Searching films that contain yttrium for a target density of states near the Fermi level

Among 12 films that contain yttrium, we seek one whose density of states near the Fermi level is 0.806 states/eV per atom within 0.020 states/eV per atom, calculating candidates one by one with r2SCAN in the unnamed code. Values of the mean nearest-neighbour distance, known from earlier calculations, are given for each candidate in the table below.

\begin{tabular}{lrrr}
\hline
candidate & crystal structure & film & mean nearest-neighbour distance (Å) \\
\hline
La3Y2C10(110) & – & 14 Å, Y at the surface & 1.726 \\
YNi2Si2(100) & I4/mmm & 7.9 Å & 2.371 \\
YIr2Si2(100) & I4/mmm & 12.0 Å & 2.496 \\
YPb3(111) & Cu3Au type & 14.1 Å & 3.241 \\
Y4CrNi3(001) & – & 11 Å, Cr at the surface & 2.692 \\
Y2Sc2Si3(11-20) & P-6m2 & 7.1 Å & 2.662 \\
YNbBe2Si2(11-20) & P-3m1 & 5.6 Å & 2.402 \\
Y2ZnPt(110) & P4/mmm & 10.1 Å & 2.907 \\
YCu(110) & CsCl type & 7.3 Å & 2.906 \\
Y2Ni2Ge(100) & Immm & 4.1 Å & 2.481 \\
Y5AuTe4(001) & I4/m & 9.1 Å & 2.929 \\
YNbN2(11-20) & P6\_3/mmc & 7.9 Å & 2.151 \\
\hline
\end{tabular}

Among films that contain yttrium, a larger mean nearest-neighbour distance mostly goes with a higher density of states near the Fermi level, according to earlier results. The search uses this trend to pick the next candidate. The search opens with Y2Sc2Si3(11-20), at 0.744 states/eV per atom. The value is too low, which points to a larger mean nearest-neighbour distance. The next candidate, YCu(110) at 2.906 Å, gives 0.812 states/eV per atom. With this result the crystal sought is found, and no further candidates are examined.